Tuning the volume per atom of AlAgTe2 (I-42d) through the share of Te replaced by Se

At which share of Te replaced by Se does AlAgTe2 (I-42d) attain a volume per atom of 29.84 Å³ within 0.30 Å³? I address this question with PBEsol in VASP 6.6.1. I could only run calculations at 0, 50, 75 and 100 %, so the answer is restricted to these settings.

The initial run at 75 % gives a value of 25.45 Å³.

The value so far falls short of the target. To find the right direction, I make a second run at 50 % and find 26.91 Å³.

The last step went in the right direction but not far enough, so I continue to 0 %. This gives 29.91 Å³.

The result agrees with 29.84 Å³ within the tolerance, which concluded the search. In total I made three runs.

By interpolation between the runs, a value of exactly 29.84 Å³ corresponds to roughly 1.2 %.